Target: a minimum direct gap of 2.684 eV for SrTi2SnO6 (P4/mmm), within 0.004 eV, to be reached by adjusting the pressure. Runs use HSE06 in VASP 6.6.1. Geometries come from an earlier relaxation with PBEsol. Possible settings: 0, 2, 4 and 8 GPa only.

Starting at 8 GPa: 2.605 eV.

The first run used an extreme setting and gave a value that is too low, so only settings on one side remain. Next is 4 GPa, which gives 2.645 eV.

Following a straight line through the last two runs, about 0.1 GPa should hit the target. At 0 GPa, the nearest setting available, the result is 2.685 eV.

The search ends with this run, as the result lies within the tolerance.